Among 11 single layers that contain selenium, one is sought whose electron affinity equals 5.321 eV, to within 0.050 eV. Candidates are calculated one after another with r2SCAN+D3(BJ), using GPAW 26.7.0.

The table below lists the band gap of every candidate, taken from earlier calculations.

```
candidate    band gap (eV)
Sb4Te5Se             0.766
Ga2In4TeSe5          1.524
Pt2SnSe4S2           1.927
Hf3SeS5              1.513
Hf4TiSe10            0.433
GaIn5Te3Se3          1.902
Hf3Te2Se3S           0.340
Sn3TeSe8             0.588
Sb2TeSe2             1.042
Ga3In3Se4S2          2.069
Zr2TiSe6             0.386
```

For single layers that contain selenium, the electron affinity has been found in most cases to decrease as the band gap increases, which informs the selection of the next candidate.

1. The first candidate is Sn3TeSe8, and its electron affinity comes out at 5.168 eV.
2. This result is too low, so a crystal with a smaller band gap is taken next: Zr2TiSe6, whose band gap is 0.386 eV. It gives 5.355 eV.

Accordingly, this is the crystal sought, and no further candidates need to be examined.